For Al2CoNi (P4/mmm), we look for the pressure that brings the lattice parameter a to 2.801 Å, allowing a tolerance of 0.001 Å. Each run is a PBEsol calculation in VASP. Calculations can be run only at the settings 0, 1.5, 3, 4.5 and 6 GPa.

We begin at 0 GPa, which gives 2.822 Å.

The result is too high. Physics helps with the next choice here: pressure usually shortens the lattice parameters. Following this, we move to 1.5 GPa, which gives 2.815 Å.

If we draw a straight line through the last two results, it meets the target near 4.5 GPa. We therefore run at 4.5 GPa, the closest available setting, and obtain 2.801 Å.

This value is close enough to the target, so the search is finished.